Adjustment of biaxial strain in the (001) plane to set the band gap of ZrHfO4 (P2_1)

The band gap of ZrHfO4 (P2_1) was to be brought to 3.80 eV, within 0.01 eV, by choice of the biaxial strain in the (001) plane. The runs used PW91 in SIESTA 5.4.2. Relaxation of the structures had been done with PBEsol, ahead of the calculations listed here. The set of settings was fixed in advance at -1.2, 0, +1.2 and +2.4 %, so runs could be made at these values only.

The first run, at 0 %, gave 4.03 eV. Too high so far. One run alone could not show the direction, and a second was made at -1.2 %, with 4.04 eV. The last step had gone the wrong way, so the next run was made on the other side, at +2.4 %. It gave 3.80 eV. With this the target was reached within the tolerance. The search took three runs in total.